Which of the 11 crystals that contain indium has a band gap of 2.93 eV, within 0.05 eV, is found by calculating candidates in turn with MS2 in VASP. The structures used here are those relaxed with PBE.

The following table lists the mean atomic mass of the candidates, which is known beforehand.

| candidate | structure | mean atomic mass (u) |
|---|---|---|
| AlGaIn2P4 | P3m1 | 56.28 |
| In3AsP2 | C222 | 80.22 |
| In3AsP2 | Imm2 | 80.22 |
| Al3InSb3N | R3m | 71.88 |
| AlGaIn2Se6 | P-6m2 | 80.02 |
| HfInN2F | P-6m2 | 68.06 |
| Lu2ScIn9 | P-3m1 | 119.02 |
| Ga2In2SbAs3 | Pm | 89.45 |
| InAlN2 | Cm | 42.45 |
| In4SeS5 | C2 | 69.86 |
| Al5In3O12 | P1 | 33.57 |

Earlier results for crystals that contain indium show that those with a higher mean atomic mass mostly have a smaller band gap. This guides the choice of the next candidate. For In4SeS5, the first candidate, the calculated band gap is 0.51 eV. Since the value is below the target, we move to a lower mean atomic mass and take Al5In3O12, whose mean atomic mass is 33.57 u. The result is 2.92 eV. Al5In3O12 meets the target with 2.92 eV, after two runs.